We want a mean nearest-neighbour distance of 2.2131 Å for TaPb2BiO6 (P4/mmm), within 0.0010 Å. The setting to change is the pressure. All runs are r2SCAN calculations in VASP 6.6.1. The available settings are 0, 2, 4, 6 and 8 GPa. Runs at any other setting are not possible.

The first run, at 0 GPa, gives 2.2287 Å.

So far the result is too high. Because pressure usually brings the atoms closer together, the next setting is 4 GPa. It gives 2.2138 Å.

This is close enough to 2.2131 Å. The search ends after two runs.